# Screening crystals of four elements for one particular transverse speed of sound

The task is to find, among 10 crystals of four elements, one with a transverse speed of sound of 3.069 km/s, give or take 0.090 km/s. Each candidate is calculated in turn with MACE-MPA-0 in MACE.

The following table lists the known mean atomic mass of each candidate:

| candidate | mean atomic mass (u) |
|---|---|
| Ba4SnPbO8 (P2/m) | 72 |
| LaYCr2O6 (R3) | 43 |
| SiGe2SnO8 (C2/m) | 35 |
| TaWSi2Ge2 (P4/mmm) | 94 |
| Ba2HfTaO6 (P4/mmm) | 73 |
| CoNi2Ru2Si10 (Imm2) | 44 |
| TiNbPC (P4/mmm) | 46 |
| K4ZnCd3O6 (P1) | 47 |
| AlNi2AgTe4 (I-42m) | 95 |
| Ca4SnPbO8 (P2/m) | 44 |

Past calculations on crystals of four elements point to a trend. A higher mean atomic mass mostly comes with a lower transverse speed of sound. This guides the choice of candidates.

1. The first candidate is AlNi2AgTe4. Its transverse speed of sound comes out at 1.737 km/s.
2. That is too low, so the next candidate should have a lower mean atomic mass. The choice is Ba2HfTaO6, whose mean atomic mass is 73 u. It gives 3.096 km/s.

This crystal matches 3.069 km/s closely enough. The search is over.